Runs with PBE in CP2K are used to find the pressure at which BaPbSO2 (P4/mmm) has a lattice parameter a of 4.49 Å, to within 0.01 Å. Calculations are available only at the following settings: 0, 1.5, 3 and 4.5 GPa.

The first run, at 1.5 GPa, gives 4.46 Å. As the result to date is too low, and because pressure usually shortens the lattice parameters, the search moves to 0 GPa. This gives 4.49 Å. This value is acceptable, being within the tolerance, and the search concludes with two runs in all.